Finding the thickness of a film with (10-10) faces that gives InAs (wurtzite) a target minimum direct gap

Target: a minimum direct gap of 0.9 eV for InAs (wurtzite), to within 0.1 eV, by varying the thickness of a film with (10-10) faces. Calculations were done with r2SCAN in the unnamed code. We can carry out calculations at 3.7, 7.4, 11.2 and 14.9 Å, and at no other settings.

At 7.4 Å the result is 1.1 eV. That is too high, and one run does not show which way to go, so we tried 3.7 Å next, which gives 1.7 eV. Wrong direction: the other side, at 11.2 Å, yields 0.9 eV. That falls within the tolerance, which ends the search after three runs.